Biaxial strain in the (001) plane needed for a given volume per atom in B2PN (P-4m2)

Which biaxial strain in the (001) plane gives B2PN (P-4m2) a volume per atom of 8.55 Å³, within 0.02 Å³? Runs with PBE+D3 in CP2K 2026.2 settle it. Calculations can be done at -2.4, -1.6, -0.8 and 0 % and at no other setting.

A run at 0 % yields 8.66 Å³. The current value is too high. It is known that stretching a crystal usually gives it more volume. This points to -1.6 %, and the run there gives 8.44 Å³. By a straight line through the last two points, the target lies at about -0.80 %. -0.8 % is the nearest setting and gives 8.55 Å³. This meets the target of 8.55 Å³ within the tolerance, and the search ends after three runs.